Using PBEsol in Quantum ESPRESSO, we calculate the mean nearest-neighbour distance of 10 crystals that contain gallium one by one until one reaches 2.014 Å, within 0.020 Å. Each candidate's mean atomic mass is known from the start and appears in the following table.

| candidate | structure | mean atomic mass (u) |
|---|---|---|
| AlGa6Sb3As4 | R3m | 79.3 |
| Al2GaAs2P | Cm | 50.8 |
| Al5GaAs2N4 | P31m | 34.2 |
| Ga2InAs2P | I-4m2 | 72.5 |
| Y2AlGaN4 | P3m1 | 41.3 |
| ZnAlGaSe4 | I-4 | 68.3 |
| Al5GaSb6 | P-4m2 | 77.9 |
| Al5GaSb2P4 | Cm | 47.7 |
| AlGa2InSe6 | R3 | 75.5 |
| GaHgO2 | P6_3/mmc | 75.6 |

To choose among the candidates, we use what earlier results for crystals that contain gallium show: a higher mean atomic mass mostly comes with a larger mean nearest-neighbour distance.

First calculated is Ga2InAs2P, and the result is 2.452 Å. Because this is too high, we try Y2AlGaN4, which has a lower mean atomic mass (41.3 u), and obtain 2.022 Å. That is within the tolerance of the target, and this crystal is the one we wanted.